Using UPET with PET-MAD-S 1.6, we determine the biaxial strain in the (001) plane at which the density of Ta2W2C3N (Fmm2) comes to 15.9 g/cm³, allowing a tolerance of 0.1 g/cm³. Runs are limited to -4.5, -3, -1.5 and 0 %, and no intermediate settings are available.

Starting at 0 %, we obtain 14.9 g/cm³. So far the value is too low. It is known that stretching a crystal usually lowers its density. The search therefore moves to -1.5 %, which gives 15.2 g/cm³.

A straight line through the last two runs reaches the target at about -5.0 %. The nearest available setting is -4.5 %, which gives 15.9 g/cm³. The target value is thus reached within the tolerance, and the search ends at this point.